One of 8 crystals that contain indium is wanted whose formation energy is −0.5788 eV/atom within 0.0200 eV/atom. The formation energy comes from PBE+D3(BJ) runs in SIESTA 5.4.2, one crystal per run. The candidates and their mean nearest-neighbour distances, as obtained in earlier calculations:

| candidate | structure | mean nearest-neighbour distance (Å) |
|---|---|---|
| GaInSeS | P-6m2 | 2.5312 |
| Al2Ga2InSb5 | Imm2 | 2.6927 |
| In4TeSe2S | P3m1 | 2.7002 |
| AlGaIn2Sb2As2 | Pmm2 | 2.6007 |
| AlGa3In2Sb6 | P3m1 | 2.6993 |
| GaIn2Se2S | Cm | 2.5484 |
| InAlSb2 | F-43m | 2.7248 |
| AlGa2In3N6 | Cm | 2.0092 |

Guide for the choice: in earlier results for crystals that contain indium, the formation energy was mostly higher where the mean nearest-neighbour distance was larger.

First run: In4TeSe2S, giving −0.4681 eV/atom.

Since that is too high, AlGaIn2Sb2As2, with a smaller mean nearest-neighbour distance of 2.6007 Å, is next. Result: −0.1441 eV/atom.

The result for AlGaIn2Sb2As2 moved away from the target, against the rule of thumb, so the mean nearest-neighbour distance is not all that matters. Since that is too high, GaInSeS, with a smaller mean nearest-neighbour distance of 2.5312 Å, is next. Result: −0.5899 eV/atom.

This crystal is the one sought, and the search ends here.